Here is how I searched 10 crystals of two elements for a c-axis lattice thermal conductivity at 300 K of 26.1 W/(m K), within 1.0 W/(m K). The runs used PET-OMAD-S in UPET 0.3.1, one candidate at a time.

Here is the Debye temperature of each candidate from earlier calculations.

```json
[
  {"candidate": "Si9Ge", "structure": "I-4", "elastic Debye temperature (K)": 523},
  {"candidate": "Si3Sn", "structure": "R3m", "elastic Debye temperature (K)": 359},
  {"candidate": "Y2O3", "structure": "P-3m1", "elastic Debye temperature (K)": 414},
  {"candidate": "Si3Ge11", "structure": "R3m", "elastic Debye temperature (K)": 351},
  {"candidate": "AlN", "structure": "R3m", "elastic Debye temperature (K)": 902},
  {"candidate": "Al4C3", "structure": "R-3m", "elastic Debye temperature (K)": 871},
  {"candidate": "SiSe2", "structure": "I-42d", "elastic Debye temperature (K)": 215},
  {"candidate": "Si9Sn", "structure": "I-4", "elastic Debye temperature (K)": 466},
  {"candidate": "GeSe", "structure": "R3m", "elastic Debye temperature (K)": 253},
  {"candidate": "CdS", "structure": "wurtzite", "elastic Debye temperature (K)": 213}
]
```

The choice follows a trend seen for crystals of two elements: where the Debye temperature is higher, the c-axis lattice thermal conductivity at 300 K is mostly higher too.

1. The first candidate was Y2O3. Its c-axis lattice thermal conductivity at 300 K came out at 4.4 W/(m K).
2. Too low. Next was Si9Ge, with a higher Debye temperature of 523 K. The result was 36.8 W/(m K).
3. The last two results, on a straight line, call for a Debye temperature near 487 K. Among the remaining crystals, Si9Sn is closest with 466 K. Its result was 21.7 W/(m K).

I stopped the search after three runs. We were aiming at 26.1 W/(m K), and the crystal did not turn up. From the results and the search rule, its Debye temperature should be between 466 K and 523 K. There is no untried candidate in that range. The nearest result was for Si9Sn, at 21.7 W/(m K).